Target: a maximum zone-centre phonon frequency without LO shift of 635 cm⁻¹ for ZrC (NiAs type), within 2 cm⁻¹. The setting varied is pressure, and the maximum zone-centre phonon frequency without LO shift is calculated with PET-OMat-S using UPET. Runs are available only at 0, 5, 10 and 15 GPa.

A first calculation at 0 GPa returns 595 cm⁻¹. The first run used the setting at one end of the range, and its value came out too low. Only settings on one side remain, so 5 GPa is next. It gives 612 cm⁻¹.

A straight line through the last two runs reaches the target at about 11.8 GPa. The nearest available setting is 10 GPa, which gives 625 cm⁻¹. The next setting comes from a straight line through the last two runs, which hits the target at roughly 13.8 GPa. Nearest available is 15 GPa, with 636 cm⁻¹. The result meets the target (635 cm⁻¹) within tolerance. Search complete.